# Search over biaxial strain in the (0001) plane for a set strain normal to the plane in Zr2InC (P6_3/mmc)

Question: which biaxial strain in the (0001) plane brings the strain normal to the plane of Zr2InC (P6_3/mmc) to 1.7 %, within 0.2 %? Method: PBEsol in GPAW. No setting other than -3, -1.5, +1.5 and +3 % is open for a run.

Starting at +1.5 % gives a value of -0.8 %. A value that is too low calls for a change of setting. It is known that a crystal that is stretched in a plane usually gets thinner across it. This points to -1.5 %. With -1.5 %, the value is 0.9 %.

The next setting comes from a straight line through the last two runs, which gives about -2.9 %. The nearest available choice is -3 %. The run there gives 1.8 %. The search ends here, after three runs. The result is within the tolerance.

Each run from the text above appears in the following table. Rows follow the order of the runs.

```
strain (%)  normal strain (%)
1.5                      -0.8
-1.5                      0.9
-3                        1.8
```